We want to find the pressure at which AlCl3 (C2/m) has a band gap of 5.50 eV, allowing a tolerance of 0.02 eV. The calculations use r2SCAN in VASP. Structural relaxation had been done separately, with PBE+D3(BJ), prior to the calculations reported here. Only the settings 0, 1, 2 and 4 GPa were available for the runs.

At 0 GPa, the starting point, the result is 5.82 eV.
With the first run at the extreme setting and its value too high, there is no room to move outward. The search proceeds with 1 GPa and obtains 5.71 eV.
From a straight line through the latest two values, the target falls at roughly 2.9 GPa. Running the nearest setting, 2 GPa, gives 5.63 eV.
A straight line through the last two runs reaches the target at about 3.6 GPa. The nearest available setting is 4 GPa, which gives 5.51 eV.
Since this matches the target of 5.50 eV within the tolerance, no further runs are needed.

The table below lists all runs described above, in the order in which they were made.

```
pressure (GPa)  band gap (eV)
0                        5.82
1                        5.71
2                        5.63
4                        5.51
```